The task is to pick, from 12 films with (010) faces, a crystal whose surface energy is 0.981 J/m², give or take 0.060 J/m². Each candidate is calculated in turn with SevenNet-l3i5+D3(BJ), using SevenNet.

Here are the candidates together with their mean nearest-neighbour distances, taken from earlier calculations.

| candidate | crystal structure | film | mean nearest-neighbour distance (Å) |
|---|---|---|---|
| Zn2CdO3(010) | Imm2 | 5.0 Å | 1.946 |
| AlGaBP3(010) | Imm2 | 5.4 Å | 2.129 |
| YTaO4(010) | P2/c | 11.1 Å | 1.970 |
| AlInCu2O4(010) | C2/m | 7.5 Å | 1.875 |
| AlGa3As2P2(010) | Cm | 9.8 Å | 2.365 |
| ZrO2(010) | Pca2_1 | 15.2 Å | 2.094 |
| Zn2SeS(010) | Pmc2_1 | 20.2 Å | 2.355 |
| ZnCd3Te4(010) | Cm | 6.8 Å | 2.722 |
| SiGeO4(010) | Pmn2_1 | 17.3 Å | 1.810 |
| Ga3InAs4(010) | Cm | 4.1 Å | 2.432 |
| YF3(010) | Pnma | 6.9 Å | 2.262 |
| ZrHfO4(010) | Pc | 15.1 Å | 2.077 |

Earlier results for films with (010) faces show that those with a larger mean nearest-neighbour distance mostly have a lower surface energy. We can use this to guide our choice among the candidates.

The first candidate is ZnCd3Te4(010). Its surface energy comes out as 0.338 J/m².

Too low, so next comes AlGa3As2P2(010) with a smaller mean nearest-neighbour distance of 2.365 Å, giving 0.957 J/m².

We can stop here: this crystal meets the target of 0.981 J/m².